Which of the 12 crystals of two elements has a density of 2.17 g/cm³, to within 0.10 g/cm³? Calculations with PBE in VASP answer this, taking one candidate at a time. For every candidate the mean atomic mass is available in advance:

| candidate | structure | mean atomic mass (u) |
|---|---|---|
| HfTe4 | P-43m | 137.8 |
| Cu2H3 | P4/mmm | 26.0 |
| GaP2 | I4/mcm | 43.9 |
| Na2Bi | P6/mmm | 85.0 |
| Be5Sn | P-6m2 | 27.3 |
| Mg2B3 | P-6m2 | 16.2 |
| HfB2 | fluorite | 66.7 |
| AlAs4 | P-43m | 65.3 |
| AlAs5 | P6/mmm | 66.9 |
| La2O | P-6m2 | 97.9 |
| Si4Se3 | P6/mmm | 49.9 |
| Cd2Se3 | R-3m | 92.3 |

In earlier results for crystals of two elements, the density mostly rises with the mean atomic mass: a higher mean atomic mass goes with a higher density. The candidates are chosen accordingly. Starting with HfTe4, the calculated density is 6.49 g/cm³. The result exceeds the target. The next candidate has a lower mean atomic mass: GaP2 (43.9 u), giving 4.38 g/cm³. Too high. Next: Cu2H3, with a lower mean atomic mass (26.0 u). Result: 5.01 g/cm³. Deviation: the result for Cu2H3 lies further from the target, although its mean atomic mass suggested otherwise. The mean atomic mass is not decisive by itself. The search is continued. Since the value lies above the target, Mg2B3 is chosen for its lower mean atomic mass of 16.2 u. It yields 2.19 g/cm³. This crystal is the one sought, and the search ends after four runs.